### Finding the pressure that gives Ge3C (P3m1) its wanted lattice parameter c

Calculations with LDA in VASP tell us at which pressure the lattice parameter c of Ge3C (P3m1) equals 11.9149 Å within 0.0200 Å. The available runs use 0, 4, 8 and 12 GPa, and nothing lies in between.

A first run at 0 GPa returns 11.9782 Å. So far the value is too high. We know that pressure usually shortens the lattice parameters. This points to 4 GPa as the next setting, and it yields 11.8796 Å. Neither 0 GPa nor 4 GPa reaches the target within the tolerance, although their results lie on either side of 11.9149 Å, and no setting exists between them. The search therefore reports 4 GPa, the closer of the two, with 11.8796 Å. Connecting the two results by a straight line gives about 2.6 GPa for the target.